The task was to determine at which strain along [0001] under uniaxial stress Mn3Ge (P6_3/mmc) has a mean nearest-neighbour distance of 2.6948 Å to within 0.0007 Å. I answered it with r2SCAN runs in VASP 6.6.1. My runs are restricted to a fixed set of settings, namely -0.75, 0, +0.75 and +1.5 %.

I began with a run at 0 %, which gave 2.6884 Å.

The value so far is too low. Since stretching a crystal usually moves its atoms apart, I moved to +0.75 %, which gave 2.6952 Å.

The result lies within the tolerance of the target, so no further runs are needed.